At which strain along [110] under uniaxial stress does the volume per atom of Ni3Cu (I4/mmm) come to 11.19 Å³, to within 0.01 Å³? This is answered here by PBE calculations using VASP. Calculations are available only at the settings -3, -1.5, 0, +1.5 and +3 %.

The initial run is carried out at 0 % and gives 11.12 Å³. The current value being too low, the next setting is taken on the side indicated by the fact that stretching a crystal usually gives it more volume. At +1.5 %, 11.19 Å³ is found. With this result inside the tolerance, the search is complete after two runs.